### Finding the strain along [110] under uniaxial stress that gives Ba2SnO4 (I4/mmm) the volume per atom we want

This example shows how to search for the strain along [110] under uniaxial stress that brings the volume per atom of Ba2SnO4 (I4/mmm) to 16.223 Å³, within 0.010 Å³. Each run is a PBEsol calculation in VASP. Only the following settings are available for the runs: -1, 0, +1 and +2 %.

Our first calculation is at +1 %. The result is 16.297 Å³.

At the moment the value is too high. It helps to recall that stretching a crystal usually gives it more volume. Following this, we choose 0 %, and the result is 16.216 Å³. That falls within the tolerance, and the search is complete.